Screening films that contain selenium for a specified ionisation energy

Calculations with r2SCAN in VASP were used to find, among 12 films that contain selenium, one whose ionisation energy is 5.2 eV, within 0.1 eV. One candidate was calculated at a time. Listed below is the mean nearest-neighbour distance of each candidate, taken from earlier calculations.

```
candidate	crystal structure	film	mean nearest-neighbour distance (Å)
Pb4TeSe2S(001)	C2/m	21.3 Å	2.91
KSeCN(010)	Pbcm	16.7 Å	1.77
Ca3SeS2(11-20)	P-6m2	4.0 Å	2.68
MgCdSe2(11-20)	R3m	8.6 Å	2.55
Pb2TeSe(110)	P4mm	12.7 Å	2.92
GaTlSe2(100)	I4/mcm	11.9 Å	2.63
ZnCdSeS(010)	Pmc2_1	14.1 Å	2.42
Zn2BeSeS2(11-20)	P3m1	5.6 Å	2.20
HgSe(110)	zinc blende	6.5 Å	2.63
ZnHgTeSe(11-20)	R3m	8.6 Å	2.51
CaSe(001)	rock salt	5.9 Å	2.92
MgZn2Se3(010)	Imm2	18.3 Å	2.45
```

The candidates were chosen with the help of earlier results for films that contain selenium, in which a larger mean nearest-neighbour distance mostly goes together with a lower ionisation energy.

1. The first calculation was done for MgCdSe2(11-20) and gave an ionisation energy of 6.3 eV.
2. Too high a result was obtained, and the next candidate, Pb2TeSe(110), was picked for its larger mean nearest-neighbour distance of 2.92 Å. Its result is 4.7 eV.
3. A straight line through the last two results puts the target at a mean nearest-neighbour distance of about 2.80 Å. Of the candidates left, Pb4TeSe2S(001) comes nearest (2.91 Å), and it gave 5.2 eV.

This agrees with the target of 5.2 eV within the tolerance, and the search was concluded with this crystal. In total, three runs were made.